**Dependence of the birefringence of MgGa4CdO8 (F-43m) on biaxial strain in the (001) plane**

For MgGa4CdO8 (F-43m), the biaxial strain in the (001) plane is sought at which the birefringence equals 0.013 within 0.001. All runs use PBE in VASP. Calculations are available only at the following settings: -2, -1, 0 and +1 %.

A first calculation at 0 % returns 0.000. This is too low. A single run does not show which way to go, so a second run is made at −2 %. It gives 0.013. Here the result is close enough to 0.013 to fall within the tolerance, which ends the search.